## Finding the pressure that gives Co3Ru2Si10 (R-3m) the wanted lattice parameter a

The question is at which pressure the lattice parameter a of Co3Ru2Si10 (R-3m) comes to 3.7438 Å, within 0.0030 Å. It is settled by r2SCAN calculations run in VASP. The settings open to us are limited to 0, 2.5, 5, 7.5 and 10 GPa.

Run one is at 0 GPa and gives 3.7616 Å.

Current result too high, and pressure usually shortens the lattice parameters, so the search moves to 2.5 GPa. Result: 3.7451 Å.

This is within the tolerance, so the search ends.